For Sc2TeSe2 (single layer), I searched for the biaxial strain in its plane that sets its band gap to 1.757 eV, within 0.020 eV, using r2SCAN in the unnamed code. I could only run the calculations at 0, +1.2, +2.4 and +3.6 %, so the answer has to come from those settings.

At 0 %, the result is 1.443 eV. Because I had started at an extreme setting and fallen short, there was only one direction left to go. I moved to +1.2 % and obtained 1.556 eV. The linear estimate from the last two runs is about +3.3 %. The nearest setting I can use is +3.6 %, which gives 1.749 eV. This is within the tolerance, so the search is over.

The table below lists every run I have just described, in the order in which I carried them out.

```
strain (%)	band gap (eV)
0	1.443
1.2	1.556
3.6	1.749
```